**Tuning the volume per atom of MgMoH2O5 (P-1) by strain along [001] under uniaxial stress**

The aim was to find the strain along [001] under uniaxial stress at which the volume per atom of MgMoH2O5 (P-1) reached 12.32 Å³, within 0.01 Å³. This was done with PBE calculations in VASP 6.6.1. The calculations were restricted to the settings -1, 0, +1 and +2 %, and no other values were accessible.

At 0 %, the first run gave 12.23 Å³. Because stretching a crystal usually gives it more volume, and the value obtained so far was too low, the appropriate next setting was +1 %. It gave 12.31 Å³. This was within the tolerance, and the search ended there.